Calculations with PW91 in FLEUR are made one candidate at a time, to find which of 8 crystals that contain ruthenium has a density of states near the Fermi level of 0.650 states/eV per atom, within 0.030 states/eV per atom. Before these calculations, the crystal structures had been relaxed with PBE.

Known values of mean atomic mass for all candidates are collected below.

\begin{tabular}{lrr}
\hline
candidate & structure & mean atomic mass (u) \\
\hline
RhRu3 & R-3m & 102 \\
Ni2RuSi6 & P-3m1 & 43 \\
CaRuSeO2 & P4/mmm & 50 \\
Ru4SiGe & P-6m2 & 84 \\
Zr3Ru2WSi3 & Amm2 & 83 \\
Ru3Mo2 & R-3m & 99 \\
HfRuN2 & P-6m2 & 77 \\
CaRuO3 & cubic perovskite & 38 \\
\hline
\end{tabular}

Earlier results for crystals that contain ruthenium show that those with a higher mean atomic mass mostly have a higher density of states near the Fermi level as well, which helps guide the choice.

To begin, CaRuO3 is calculated. Its density of states near the Fermi level is 0.422 states/eV per atom.

Below the target, then. Next in line is CaRuSeO2, chosen for its higher mean atomic mass of 50 u, and it gives 0.560 states/eV per atom.

Since the value is below the target, HfRuN2 follows, its mean atomic mass of 77 u being higher. It returns 0.710 states/eV per atom.

After three runs, the search ends without a match. Judging by the results so far and the rule that steered the search, the crystal being sought should have a mean atomic mass between 50 u and 77 u, yet none of the untried candidates falls in that range. The nearest result came from HfRuN2, at 0.710 states/eV per atom.